For Sb2TeSeS (single layer), we look for the biaxial strain in its plane at which the film height equals 6.590 Å within 0.020 Å. Each run uses MACE-MPA-0 in MACE. The calculations cover only the settings 0, +1.5, +3 and +4.5 %.

The search opens with a run at +4.5 %. It yields 6.295 Å. An extreme setting starts the search, and its result falls short of the target. This leaves candidates on one side only. Among them, +3 % comes next and gives 6.438 Å.

A linear estimate from the last two runs places the target near +1.4 %. We run at +1.5 %, the closest available setting, and obtain 6.579 Å. This lies within the tolerance, and the search ends after three runs.

All runs from the preceding discussion appear in the table below in the order of their execution.

```json
[
  {"strain (%)": 4.5, "height (Å)": 6.295},
  {"strain (%)": 3, "height (Å)": 6.438},
  {"strain (%)": 1.5, "height (Å)": 6.579}
]
```